Calculations with PBEsol in the unnamed code were used to find the share of As replaced by Sb that brings the formation energy of Ta5As4 (I4/m) to -0.214 eV/atom within 0.020 eV/atom. Calculations are available only at 0, 25, 50, 75 and 100 %.

The initial calculation at 50 % yields -0.402 eV/atom.
The result lies below the target. A second run at 0 %, needed to establish the direction, gives -0.558 eV/atom.
The last step went in the wrong direction, so the next run was made on the other side, at 100 %. It gives -0.205 eV/atom.
With this result inside the tolerance, the search is complete. It required three runs.
Interpolation between the runs places exactly -0.214 eV/atom at about 97.7 %.